Here I looked for the strain along [0001] under uniaxial stress that gives Ni3Sn2S2 (R-3m) a uniaxial stress of -3.905 GPa, allowing a deviation of 0.400 GPa. All runs used PBEsol in GPAW 26.7.0. Since the calculations can only be done at -2.4, -1.2, +1.2 and +2.4 %, the question really comes down to which of these settings gets closest.

I started at +1.2 %, which gives 1.692 GPa. The current result is too high, and more stretching needs more tensile stress. Putting those two together, the next setting to try was -1.2 %. It gave -1.909 GPa. If the value changed linearly, the target would be reached near -2.5 %. So the next run is at -2.4 %, the nearest setting available, giving -3.991 GPa. This result is within the tolerance, which ends the search.